Aim: to find the biaxial strain in the (001) plane at which the strain normal to the plane of NiSi (Pnma) reaches -2.41 %, within 0.20 %. Method: PET-OMAD-S calculations in UPET. No setting other than -2, -1, +1 and +2 % can be used in the runs.

Starting at -2 %, the calculation yields 2.46 %. At this stage the result is too high, and a crystal that is stretched in a plane usually gets thinner across it. Setting -1 % is therefore run next. It gives 1.20 %. Drawing a straight line through the two latest results puts the target near +1.9 %, so the next run is at +2 %. It gives -2.38 %. The result agrees with the target of -2.41 % to within the tolerance, so the search is complete after three runs.